### Tuning the density of states near the Fermi level of Ru (hcp) by thickness of a film with (10-10) faces

The question is at which thickness of a film with (10-10) faces the density of states near the Fermi level of Ru (hcp) reaches 1.212 states/eV per atom, within 0.020 states/eV per atom. I answer it with PBE calculations in VASP. The settings open to me are 4.7, 7.1, 9.4 and 11.8 Å. Nothing in between can be run.

Starting point: 9.4 Å, with a result of 1.352 states/eV per atom. That is too high, and one run does not tell me which direction to go, so I tried 4.7 Å next. It gives 1.529 states/eV per atom.

The change went the wrong way, so the next setting is 11.8 Å, on the opposite side. It yields 1.207 states/eV per atom. That meets the target within tolerance. I ended the search after three runs.